For ScInN2 (C2/m), we search for the share of In replaced by Al that gives a lattice parameter b of 3.03 Å, within 0.01 Å, using PBEsol as implemented in VASP. We compute this quantity only at 0, 33.3, 66.7 and 100 %.

The first run, at 33.3 %, gives 3.16 Å. This lies above the target, and one point cannot show how the value changes, so a second run follows at 66.7 %. It gives 3.10 Å. We continue in the same direction to 100 %, because the last step did not go far enough, and obtain 3.03 Å. The result meets the tolerance, and no further runs are needed.

The runs appear below in the sequence in which we performed them.

| share replaced (%) | b (Å) |
|---|---|
| 33.3 | 3.16 |
| 66.7 | 3.10 |
| 100 | 3.03 |